# Picking out one of the crystals that contain indium by its shear modulus

The task is to pick, from 14 crystals that contain indium, one with a shear modulus of 88.27 GPa, allowing 4.00 GPa either way. The shear modulus of each candidate is calculated with MACE-MPA-0+D3(BJ) in MACE 0.3.16, one at a time.

We begin with what earlier calculations tell us: the formation energy of every candidate, shown in the table below.

| candidate | structure | formation energy (eV/atom) |
|---|---|---|
| Zn2AlGa2InO8 | C2/m | −2.104 |
| AlIn7As2P6 | Pm | −0.216 |
| GaIn4Sb2As3 | Cm | −0.133 |
| InS | P6_3/mmc | −0.618 |
| Sc2AlGaIn2N6 | Pm | −0.877 |
| Sc3In2N5 | R-3m | −1.198 |
| InSbTe2Se | R3m | −0.277 |
| ScGaIn2O6 | R3 | −2.325 |
| AlGa5In2O12 | P1 | −2.134 |
| Sc2AlInO6 | R3 | −3.095 |
| InAgTeS | C2 | −0.308 |
| InAgSe2 | P-4m2 | −0.375 |
| Al3Ga5In2N10 | Pm | −0.426 |
| Ga9In3TeSe2S9 | P31m | −0.617 |

Among crystals that contain indium, earlier results show that the shear modulus is mostly lower when the formation energy is higher. This guided which candidate we tried.

We start with AlGa5In2O12. Its shear modulus is 61.66 GPa. This is too low, so we next take a crystal with a lower formation energy: Sc2AlInO6, whose formation energy is −3.095 eV/atom. It gives 86.39 GPa. This crystal fulfils the target of 88.27 GPa. It is the one we were looking for, found after two runs.